Strain along a shortest lattice vector under uniaxial stress as a control of the band gap in MoS2 (single layer)

For MoS2 (single layer), we seek the strain along a shortest lattice vector under uniaxial stress giving a band gap of 1.567 eV, with a tolerance of 0.006 eV, from PBE calculations carried out in GPAW. Calculations are available only at -0.5, 0, +0.5 and +1 %.

We begin at +0.5 %, which gives 1.609 eV.

The value is too high. One run cannot indicate the direction, so we add a second run at +1 %, which gives 1.567 eV.

With this, the search for 1.567 eV is complete after two runs.